Determining the strain along [010] under uniaxial stress that yields a target mean nearest-neighbour distance in Si6GeSn (Amm2)

This section seeks the strain along [010] under uniaxial stress for which Si6GeSn (Amm2) attains a mean nearest-neighbour distance of 2.391 Å, allowing a deviation of 0.001 Å. The mean nearest-neighbour distance is calculated with r2SCAN using GPAW. Runs were possible at -1.6, -0.8, 0, +0.8 and +1.6 % only, and the discussion below is confined to these settings.

Beginning at +1.6 %, the first run returns 2.407 Å. At +0.8 %, the calculation gives 2.402 Å. This setting was selected because the preceding value was too high and because stretching a crystal usually moves its atoms apart. A straight line through the last two results reaches the target at about -0.96 %. The nearest available setting is -0.8 %, which gives 2.393 Å. The previous step brought the value closer to the target without reaching it. Continuing in the same direction, a run at -1.6 % yields 2.388 Å. A linear interpolation between the results for -1.6 % and -0.8 % suggests that the target of 2.391 Å would be reached at approximately -1.12 %. These two settings are neighbours, however, and neither yields a result within the tolerance, so the search ends without a match. The closer of them is -0.8 %, with 2.393 Å.

In summary, the complete sequence of runs is set out in the following table.

```
strain (%)  mean nearest-neighbour distance (Å)
1.6                                       2.407
0.8                                       2.402
-0.8                                      2.393
-1.6                                      2.388
```